We search 12 crystals of four elements for an effective hole mass of 2.080 mₑ, within 0.060 mₑ, calculating one candidate at a time with AM05 in VASP. Here is the minimum direct gap for each candidate, taken from earlier calculations.

| candidate | structure | minimum direct gap (eV) |
|---|---|---|
| LaScAl2O6 | P4/mmm | 2.189 |
| HfTiPb2O6 | Amm2 | 2.200 |
| NaNb2HO6 | R3 | 2.878 |
| SrZrAl2O6 | P4/mmm | 2.320 |
| Mg6TeSeS4 | P3m1 | 1.271 |
| ZrTiPb2O6 | Amm2 | 2.185 |
| CsYCdN2 | P-4m2 | 1.374 |
| ScNbPb2O6 | Amm2 | 2.779 |
| AlGaAu2S4 | I-4 | 0.379 |
| LaAlGa2O6 | R3 | 3.257 |
| ScAlGa2O6 | R3 | 3.823 |
| HfSiGe2O8 | Cmmm | 2.203 |

Earlier results for crystals of four elements show that those with a larger minimum direct gap mostly have a larger effective hole mass. We use that to pick which candidate to try. First up is HfSiGe2O8. It comes out at 1.723 mₑ. Too low. We move to a larger minimum direct gap and take ScNbPb2O6, whose minimum direct gap is 2.779 eV. It gives 0.592 mₑ. The rule of thumb fails for ScNbPb2O6, whose result moves away from the target. We note that minimum direct gap isn't all that counts and keep going. Since we're below the target, we try ScAlGa2O6, with its larger minimum direct gap of 3.823 eV. It gives 2.101 mₑ. So this is the crystal we are looking for, and we stop after three runs.